Which of the crystals of space group Cm has the wanted band gap?

We looked for a crystal among 12 crystals of space group Cm whose band gap is 3.085 eV, with a tolerance of 0.100 eV. Each candidate was calculated in turn with LDA in GPAW. Before these calculations, the crystal structures had been relaxed with PBE.

We already have the mean atomic mass for all candidates. It is given in the following table.

| candidate | mean atomic mass (u) |
|---|---|
| Al3GaB2N6 | 21 |
| AlGa4P5 | 46 |
| W5Mo3N8 | 82 |
| YAl3Ga2N6 | 33 |
| LiSbSe2 | 72 |
| Al2GaInSiO8 | 30 |
| Ga5InSb3P3 | 77 |
| In4P3Cl3 | 66 |
| Al2GaAs2P | 51 |
| Zn2CdSe2S | 72 |
| AlGa3Bi3P | 112 |
| Ga2In3As5 | 86 |

For crystals of space group Cm, a higher mean atomic mass usually goes along with a smaller band gap, based on earlier results. This helped us choose the next candidate. First we calculated Al2GaAs2P: 1.402 eV. That falls short of the target. Moving to a lower mean atomic mass, we tried Al2GaInSiO8 at 30 u, which gives 2.123 eV. This is too low, so next we tried a crystal with a lower mean atomic mass: Al3GaB2N6, whose mean atomic mass is 21 u. It gives 3.111 eV. That is close enough, so this is the one.